**A worked example: strain along [100] under uniaxial stress and the mean nearest-neighbour distance of Ba2HfTiO6 (Pmm2)**

The task is to find the strain along [100] under uniaxial stress at which Ba2HfTiO6 (Pmm2) has a mean nearest-neighbour distance of 2.1520 Å. A result within 0.0006 Å counts. We use PBE in VASP. Keep in mind that we cannot pick any setting we like. Runs exist for -2, -1, 0, +1 and +2 % and nothing else.

The first run is at 0 %. It gives 2.1561 Å.

Physics tells us that stretching a crystal usually moves its atoms apart. The value is too high, so we step to -1 %. The result is 2.1521 Å. That is within the tolerance, so the search ends.